At which share of Al replaced by Ga does the density of Al2O3 (R-3c) reach 3.9 g/cm³, within 0.1 g/cm³? PET-OMAD-S calculations in UPET answer this. Calculations are available only at the following settings: 0, 25, 50, 75 and 100 %.

Starting at 50 %, the value comes out as 5.3 g/cm³. The result lies above the target, and one run cannot show which way to move. The run at 100 % gives 6.4 g/cm³. Since the last step went in the wrong direction, the search turns to 0 %, which gives 3.9 g/cm³. The target of 3.9 g/cm³ is thus met within the tolerance, and the search stops here.